# Screening of films that contain tellurium for a target minimum direct gap

Among 11 films that contain tellurium, the aim was to find one with a minimum direct gap of 0.854 eV within 0.030 eV. The minimum direct gap was calculated for one candidate at a time with LDA in CP2K. The mean nearest-neighbour distance of each candidate, known from earlier calculations, is listed below.

```
candidate          crystal structure                     film  mean nearest-neighbour distance (Å)
Sc2GeTe4(100)                  I-4m2                    8.7 Å                                2.765
Ge3Sn2Te5(11-20)                   –  10 Å, Sn at the surface                                2.799
CdGeTe2(11-20)                     –   8 Å, Cd at the surface                                2.753
Zn2TeSe(11-20)                  P3m1                    8.3 Å                                2.426
Sc2GeTe3Se(100)                 Imm2                    8.6 Å                                2.659
GaCuTe2(110)                       –   8 Å, Te at the surface                                2.526
Cd2HgTe2Se(11-20)               P3m1                    6.7 Å                                2.679
GeSnTeS(11-20)                   R3m                    4.2 Å                                2.546
SnPbTeSe(11-20)                  R3m                    8.8 Å                                2.816
Hg2TeS(11-20)                    R3m                    6.6 Å                                2.554
Ge2TeS(010)                       Cm                    6.0 Å                                2.466
```

Earlier results for films that contain tellurium showed that those with a larger mean nearest-neighbour distance mostly had a smaller minimum direct gap. This guided the choice of candidates. The search began with Cd2HgTe2Se(11-20), which gave 1.277 eV. The value was above the target. A crystal with a larger mean nearest-neighbour distance, Ge3Sn2Te5(11-20) at 2.799 Å, was calculated next and yielded 0.375 eV. According to a linear estimate, the target corresponded to a mean nearest-neighbour distance of about 2.735 Å. The next candidate was CdGeTe2(11-20) (2.753 Å), which gave 1.016 eV. From the last two results, a straight line indicated a mean nearest-neighbour distance of about 2.765 Å. Of the crystals not yet calculated, Sc2GeTe4(100) (2.765 Å) was closest and gave 0.565 eV. No further candidate was calculated. Taken together, the results and the search rule indicated mean nearest-neighbour distance between 2.753 Å and 2.765 Å for the wanted crystal, yet no untried candidate had a value there. Of all the results, that of CdGeTe2(11-20) came closest, with 1.016 eV.